Here the search runs over 13 crystals that contain magnesium. The aim is an effective hole mass of 0.483 mₑ, within 0.040 mₑ, and each candidate is calculated separately with r2SCAN in VASP 6.6.1.

Earlier calculations give the minimum direct gap of every candidate. These values are collected in the following table.

```
candidate             minimum direct gap (eV)
MgHgTeSe (Pmm2)                          0.81
MgCd3S4 (Pm)                             2.08
KMg4As2P (P4/mmm)                        1.74
MgSnO2 (Pmmn)                            2.15
MgSe (P6_3mc)                            3.35
MgCd3Te4 (Amm2)                          1.52
MgZn3Te2S2 (P3m1)                        1.02
MgSnSbP (I2_12_12_1)                     0.81
SrMg2N2 (P-3m1)                          2.42
Mg3ZnSe4 (R-3m)                          1.81
MgCdC2S6 (R-3)                           1.61
MgHg2PbTe4 (R3m)                         0.47
Mg3ZnSi2Ge2N8 (P1)                       3.89
```

Among crystals that contain magnesium, a larger minimum direct gap has mostly gone together with a larger effective hole mass in earlier results, and the search makes use of this.

For MgSnSbP, the first candidate, the calculation gives an effective hole mass of 0.229 mₑ. Too low. Following the rule of thumb, we choose MgCd3Te4, whose minimum direct gap of 1.52 eV is larger, and find 0.263 mₑ. The value falls short, so we pick MgCd3S4, whose minimum direct gap is larger at 2.08 eV. It yields 0.510 mₑ. Its result lies within the tolerance of the target, so this is the crystal sought, found after three runs.